### Adjusting the strain along [111] under uniaxial stress to reach a wanted transverse strain in PbTe (rock salt)

Problem: at which strain along [111] under uniaxial stress does the transverse strain of PbTe (rock salt) reach 0.478 %, within 0.050 %? We answer this with calculations using PBE in CP2K. The calculations are limited to the settings -1.5, -0.75, +0.75 and +1.5 %.

Step 1: run at +1.5 %. The value is -0.483 %. We have a value that is too low. It is known that a crystal that is stretched in one direction usually shrinks across it. That points the search toward +0.75 %. With +0.75 % we obtain -0.244 %. A straight line through the last two runs reaches the target at about -1.52 %. The nearest available setting is -1.5 %. It gives 0.503 %. The tolerance is met. The search took three runs.

All runs from this exercise are collected in the following table. The order is the order of calculation.

```
strain (%),transverse strain (%)
1.5,-0.483
0.75,-0.244
-1.5,0.503
```